**How to screen crystals of space group C2 for a target formation energy**

Here we look for a crystal with a formation energy of -1.118 eV/atom, within 0.090 eV/atom, among 9 crystals of space group C2. One candidate at a time is calculated with SevenNet-l3i5 using SevenNet 0.13.0.

The table below collects the mean nearest-neighbour distance for all candidates, known from earlier calculations.

| candidate | mean nearest-neighbour distance (Å) |
|---|---|
| K4IrRuO6 | 2.23 |
| B3AsO6 | 1.42 |
| TiSn3Se2S6 | 2.54 |
| Al2GaInSb2As2 | 2.58 |
| HfSi3O8 | 1.65 |
| LaScSi2O7 | 1.75 |
| Sb2AsPO10 | 1.72 |
| Li4AlGa2InO8 | 1.88 |
| Na4IrRuO6 | 2.13 |

Among crystals of space group C2, those with a larger mean nearest-neighbour distance have mostly shown a higher formation energy in earlier results. That rule guides the choice here.

1. We begin with Sb2AsPO10. Its calculated formation energy is -1.483 eV/atom.
2. Because the result is too low, we choose Li4AlGa2InO8, whose mean nearest-neighbour distance of 1.88 Å is larger. Its result is -2.102 eV/atom.
3. The result for Li4AlGa2InO8 moved away from the target, against the rule of thumb. So mean nearest-neighbour distance is not all that counts, and the search continues. Because the result is too low, we choose K4IrRuO6, whose mean nearest-neighbour distance of 2.23 Å is larger. Its result is -1.092 eV/atom.

Here we have found the crystal we wanted, after three runs.